## Matching a required formation energy among crystals that contain aluminium

Task: find which of 11 crystals that contain aluminium has a formation energy of -1.12 eV/atom, within 0.07 eV/atom. Formation energy is calculated one candidate at a time with PBE in Quantum ESPRESSO 7.5. Candidates and their mean atomic mass, known beforehand:

| candidate | structure | mean atomic mass (u) |
|---|---|---|
| AlAg5 | P2/m | 94.39 |
| Mo2AlC | P-6m2 | 57.72 |
| Ti3NbAl2C2 | P3m1 | 39.31 |
| NbAl3Pt2 | Pmc2_1 | 94.00 |
| Zn3AlGa2Tl3O12 | Cm | 55.60 |
| AlAgTe2 | I-42d | 97.51 |
| Zn3AlGaO6 | R3m | 35.35 |
| Al5InN6 | R3 | 27.81 |
| TaNbAl2 | Heusler | 81.95 |
| SrHfAl2O6 | P4/mmm | 41.61 |
| Hf4AlNi4Sn | P4/m | 109.44 |

The choice is guided by earlier results for crystals that contain aluminium: where the mean atomic mass is higher, the formation energy is mostly higher as well.

1. Starting with Hf4AlNi4Sn, the calculated formation energy is -0.57 eV/atom.
2. NbAl3Pt2 follows, chosen for its lower mean atomic mass of 94.00 u. Result: -0.65 eV/atom.
3. To bring the value down, TaNbAl2 (mean atomic mass 81.95 u, so lower) is tried: 0.03 eV/atom.
4. The rule of thumb fails for TaNbAl2: its result is further from the target. Factors besides mean atomic mass play a part. Ti3NbAl2C2 follows, chosen for its lower mean atomic mass of 39.31 u. Result: -0.72 eV/atom.
5. The value is too high. Al5InN6, whose mean atomic mass is lower at 27.81 u, gives -1.10 eV/atom.

This is close enough to -1.12 eV/atom. The crystal sought has been found after five runs.